At which biaxial strain in the (0001) plane does the minimum optical phonon frequency of MgZnO2 (P3m1) reach 145 cm⁻¹, within 1 cm⁻¹? This is answered with PBEsol calculations in VASP 6.6.1. Possible runs are restricted to the settings 0, +1, +2 and +3 %.

Starting at 0 %, the value comes out as 131 cm⁻¹. First run: extreme setting, value too low. Only the settings on one side remain, so +2 % comes next. Result: 138 cm⁻¹. The value came closer but is still short of the target, so we continue to +3 % and get 145 cm⁻¹. Since this lies within the tolerance, the setting is accepted and the search ends.